# The biaxial strain in the (001) plane at which NiPt3Si2Ge2 (Pm) reaches a chosen strain normal to the plane

Using PET-OMat-S in UPET, we calculate the strain normal to the plane of NiPt3Si2Ge2 (Pm) at several values of the biaxial strain in the (001) plane until it reaches -2.29 %, within 0.30 %. Calculations are available only at -2.4, -1.2, +1.2 and +2.4 %, so the answer has to be chosen from among these settings.

A first calculation at -1.2 % yields 1.34 %. The result up to now is too high. It is known that a crystal that is stretched in a plane usually gets thinner across it, so the setting should be changed in that sense, and we therefore try +2.4 %, obtaining -2.42 %. The result agrees with -2.29 % to within the tolerance, and no further runs are needed. An interpolation between the runs puts exactly -2.29 % at roughly +2.28 %.